Locating the pressure at which KTaO3 (cubic perovskite) attains a given shortest interatomic distance

We seek the pressure at which the shortest interatomic distance of KTaO3 (cubic perovskite) equals 1.983 Å to within 0.002 Å. The calculations use PBEsol as implemented in the unnamed code. Runs are limited to -2, -1, 0, 0.3, 1.5, 3, 5, 7.5 and 10 GPa, and no intermediate settings are available.

The initial calculation at 0 GPa yields 1.993 Å.

Physically, pressure usually brings the atoms closer together. As the value so far is too high, the next run was made with 0.3 GPa, which yields 1.992 Å.

The last two results define a straight line that meets the target at about 3.00 GPa. At 3 GPa, the nearest setting available, the value is 1.983 Å.

The result is within the tolerance of the target value, so no further runs are needed.